I look for a minimum direct gap of 2.6 eV, within 0.1 eV, among 12 crystals that contain sulfur. Each candidate is calculated separately with PBEsol+U in VASP 6.6.1. The structures were relaxed beforehand with r2SCAN.

The mean atomic mass is known in advance for all candidates:

```
candidate    structure  mean atomic mass (u)
Zn2BeSe2S         P3m1                  55.0
Cd2SeS             R3m                  84.0
Cd4Pb2Se3S3       P3m1                  99.8
Li2ZnSnS4           Pc                  40.8
Cu2GeTeS2         Imm2                  65.2
MgZnSeS           P3m1                  50.2
Zn4TeSe2S           Cm                  72.4
ZnIn4P4S           R3m                  68.1
ZnS                R3m                  48.7
CdZnS2          Pmn2_1                  60.5
Zn2Cd4Se3S3       P3m1                  76.1
Mg2SeS             R3m                  39.9
```

Among crystals that contain sulfur, a higher mean atomic mass has mostly gone with a smaller minimum direct gap in earlier results. This guides my choice.

1. I begin with Cu2GeTeS2 and get a minimum direct gap of 0.7 eV.
2. Below target. The next choice is Mg2SeS, with a lower mean atomic mass of 39.9 u, giving 2.6 eV.

That is the crystal sought. I needed two runs to find it.